## Selecting from crystals of space group Pm by effective hole mass

Which of 12 crystals of space group Pm reaches an effective hole mass of 2.688 mₑ, within 0.060 mₑ? We answer this with PBEsol in VASP, calculating one candidate at a time.

Earlier calculations give the band gap of each candidate, listed below.

```
candidate	band gap (eV)
Gd3YSc4O12	3.35
ZnCd2HgTe4	0.32
YAlN2	0.94
AlGaIn2O6	1.27
Al3Ga2In3N8	1.11
Zn6Cd2TeSeS6	0.55
La8Se3N4O3	0.87
Al10Sb3As2P5	0.56
Mg3ZnCd4Te5Se3	0.88
Al3GaInSb5	0.33
Al5SbAsP3	0.52
Ba2SeSO6	3.69
```

The search draws on a trend from earlier results: crystals of space group Pm with a larger band gap mostly have a larger effective hole mass.

First, we calculate Al3Ga2In3N8 and obtain 0.449 mₑ. Too low, so we choose Gd3YSc4O12, whose band gap is larger at 3.35 eV. Its result is 1.027 mₑ. Since the value is too low, we move to a larger band gap and calculate Ba2SeSO6 (3.69 eV), which yields 2.710 mₑ. This crystal meets the target, and the search ends.